We wanted to find the biaxial strain in the (001) plane at which Ti2CdPb (Pmmm) had a mean nearest-neighbour distance of 2.9230 Å, give or take 0.0020 Å. For that we ran r2SCAN+rVV10 in the unnamed plane-wave code. Only the settings -1.5, -0.75, 0, +0.75 and +1.5 % are admissible for the calculations.

We started at 0 % and got 2.9446 Å. The value so far was too high. One point could not tell us the direction, so a second run at −0.75 % was needed, and it gave 2.9516 Å. Going by a straight line through the two latest results, the target sat at roughly +2.31 %. The closest setting on offer was +1.5 %, which came out at 2.9221 Å. That fell inside the tolerance, and we were done after three runs.